Target: a Young's modulus of 65 GPa, within 2 GPa. Candidates: 9 crystals of space group Cm. I calculate them one by one with PET-OMat-S+D3(BJ), in UPET.

Each candidate's volume per atom, taken from earlier calculations, is shown below.

| candidate | volume per atom (Å³) |
|---|---|
| BiSbSe3 | 27.38 |
| ScAl2Ga2InN6 | 12.18 |
| BiSb3Te3S3 | 28.03 |
| ZnBeCdHgS4 | 20.71 |
| Al2Ga4Se3S3 | 22.98 |
| ZrHfSe3S | 23.74 |
| Bi6Te4Se3S2 | 30.07 |
| Ga5As4P | 22.36 |
| W5Se4S6 | 18.55 |

For crystals of space group Cm, I know from earlier results that the Young's modulus is mostly lower when the volume per atom is larger. I pick candidates accordingly.

The first calculation, for ScAl2Ga2InN6, gives 208 GPa. The result is above the target, so the next pick has a larger volume per atom. That is BiSbSe3, with 27.38 Å³, and it gives 50 GPa. Below target. The next choice is ZrHfSe3S, with a smaller volume per atom of 23.74 Å³, giving 66 GPa. So this is the one, and I stop here.